The question was which of these 13 cerium-doped crystals reaches a change in volume per atom of 1.9 %, give or take 0.3 %. I worked through them one by one with PBE in VASP. Earlier calculations give the distance to the site's neighbours for each candidate, as follows:

| candidate | crystal structure | defect | mean distance to neighbours (Å) |
|---|---|---|---|
| Si3N4 | P6_3/m | Ce-doped, cell of 28 atoms | 2.1306 |
| Si5GeN8 | I-4 | Ce-doped, cell of 28 atoms | 2.2129 |
| AlGaO3 | R32 | Ce-doped, cell of 40 atoms | 2.3306 |
| LaAgO2 | R-3m | Ce-doped, cell of 28 atoms | 2.3876 |
| Al2O3 | C2/m | Ce-doped, cell of 30 atoms | 2.1863 |
| Si2GeSn3N8 | Pm | Ce-doped, cell of 28 atoms | 2.2344 |
| LaB4C2 | Amm2 | Ce-doped, cell of 28 atoms | 2.9822 |
| Si3Ge3N8 | P-6 | Ce-doped, cell of 28 atoms | 2.1446 |
| Si2GeN4 | Pm | Ce-doped, cell of 28 atoms | 2.1249 |
| In2O3 | Ia-3 | Ce-doped, cell of 40 atoms | 2.2914 |
| LaC2 | I4/mmm | Ce-doped, cell of 24 atoms | 2.7661 |
| Cs2LiLuCl6 | Fm-3m | Ce-doped, cell of 40 atoms | 2.7505 |
| La2O3 | P-3m1 | Ce-doped, cell of 30 atoms | 2.5127 |

For cerium-doped crystals, previous results suggest that a larger distance to the site's neighbours tends to mean a smaller change in volume per atom, and I picked candidates accordingly.

For Ce-doped LaC2, my first calculation, I got -1.4 %. As the last result was too low, the search moved to a smaller distance to the site's neighbours and took Ce-doped La2O3 (2.5127 Å), giving -0.4 %. Too low. Next I took Ce-doped In2O3, whose distance to the site's neighbours is smaller (2.2914 Å), and got 2.1 %. So this one fits, and I did not need to look further.